I wanted to find the pressure at which ZrZnAgC2 (I-4m2) has a lattice parameter a of 3.94 Å, give or take 0.01 Å, and used PBEsol in GPAW to get there. For this I'm restricted to runs at 0, 1.5, 3 and 6 GPa.

At 0 GPa the first calculation gives 4.01 Å.

The result so far is too high, and pressure usually shortens the lattice parameters. That points to 1.5 GPa, and the run there gave 3.99 Å.

A straight line through the last two runs reaches the target at about 5.3 GPa. The nearest setting I can use is 6 GPa, which gives 3.94 Å.

That falls inside the tolerance, and the search took three runs in total.